We seek the biaxial strain in the (010) plane at which Ti3MoSi4 (Pmmm) has a maximum zone-centre phonon frequency without LO shift of 443.8 cm⁻¹, to within 2.0 cm⁻¹, and determine it with PET-OMat-S calculations in UPET. Only a discrete set of settings can be examined here, namely -2.25, -1.5, -0.75 and 0 %.

The first run, at 0 %, gives 400.1 cm⁻¹. The first run used a setting at one end of the available range, and its value came out too low. Only the settings on one side of it therefore remain, and the next is −0.75 %, which gives 414.2 cm⁻¹. A straight line through the last two points meets the target at about −2.32 %. The nearest available setting, −2.25 %, yields 444.3 cm⁻¹. With this result inside the tolerance, the search is complete. It took three runs.